### Which of the films with (11-20) faces has the surface energy we are after?

Among 14 films with (11-20) faces, we calculate the surface energy of one candidate at a time with PET-MAD-S 1.6 in UPET 0.3.1, looking for one within 0.100 J/m² of 1.264 J/m². Previous calculations provide a starting point: the mean nearest-neighbour distance of each candidate, shown here.

| candidate | crystal structure | film | mean nearest-neighbour distance (Å) |
|---|---|---|---|
| Pb2TeS(11-20) | R-3m | 8.7 Å | 2.8231 |
| NbCrC2(11-20) | P-6m2 | 7.3 Å | 2.0026 |
| MgZn3O4(11-20) | P3m1 | 6.6 Å | 1.8987 |
| ZrSiC2(11-20) | R3m | 9.9 Å | 1.9323 |
| MgZnTe2(11-20) | P3m1 | 6.6 Å | 2.6395 |
| ZrTiCS(11-20) | R3m | 6.7 Å | 2.2174 |
| TaNbC2(11-20) | R-3m | 9.4 Å | 2.1499 |
| SnPbTeSe(11-20) | R3m | 4.5 Å | 2.8327 |
| Zn2SeS(11-20) | R3m | 3.9 Å | 2.2829 |
| Al4AsP3(11-20) | R3m | 3.9 Å | 2.3045 |
| Zn5Se2S3(11-20) | R3m | 5.8 Å | 2.3089 |
| BaAlSi(11-20) | P-6m2 | 10.7 Å | 2.8148 |
| AlInSbP(11-20) | R3m | 8.5 Å | 2.4678 |
| AlAg(11-20) | R-3m | 7.3 Å | 2.7358 |

Among films with (11-20) faces, a larger mean nearest-neighbour distance has mostly gone together with a lower surface energy in earlier results. That helps decide which candidate to try. We start with Zn2SeS(11-20), which comes out at 0.390 J/m². That is too low, so the next pick has a smaller mean nearest-neighbour distance: ZrSiC2(11-20), at 1.9323 Å. It gives 1.190 J/m². This is the crystal we were looking for.